Finding the biaxial strain in the (001) plane at which YSc2N3 (C2/m) reaches a chosen density

Calculations with MACE-MPA-0+D3(BJ) in MACE are used to find out which biaxial strain in the (001) plane brings the density of YSc2N3 (C2/m) to 4.91 g/cm³, to within 0.01 g/cm³. No settings other than 0, +0.5, +1 and +1.5 % can be used in the calculations.

Starting at 0 %, the calculated value is 4.95 g/cm³. The current result is too high. From physics it is known that stretching a crystal usually lowers its density. Following this, the next run used +1 % and gave 4.87 g/cm³. Drawing a straight line through the last two results puts the target at about +0.50 %. The closest available setting is +0.5 %, and there the value is 4.91 g/cm³. The result is within the tolerance, so the search is complete after three runs.